## Finding the biaxial strain in the (0001) plane at which AlN (wurtzite) reaches a target band gap

We want a band gap of 5.14 eV for AlN (wurtzite), within 0.02 eV. The setting to change is the biaxial strain in the (0001) plane. All runs are r2SCAN+D3(BJ) calculations in the unnamed plane-wave code. We can only run the calculation at -0.75, 0, +0.75 and +1.5 %. No other settings are available.

The first setting is 0 %. It gives 4.96 eV. Too low. With only one point, the direction is unclear. A run at +1.5 % gives 4.64 eV.

A linear estimate puts the target at about -0.84 %. We choose the nearest setting, -0.75 %. The run gives 5.13 eV. This meets the target. The search is over after three runs.